In this section, the strain along [100] under uniaxial stress was sought at which the volume per atom of CoNiSiGe (P2_1) reached 11.93 Å³ to within 0.01 Å³. The runs were made with PBE in VASP 6.6.1. No settings other than -2.4, -1.2, 0, +1.2 and +2.4 % could be used for the runs.

The search began at 0 %, where the value came out at 11.98 Å³.

The value obtained so far was too high. Since stretching a crystal usually gives it more volume, the next run used −1.2 %, which gave 11.93 Å³.

This lay within the tolerance of the target, and the search ended there after two runs.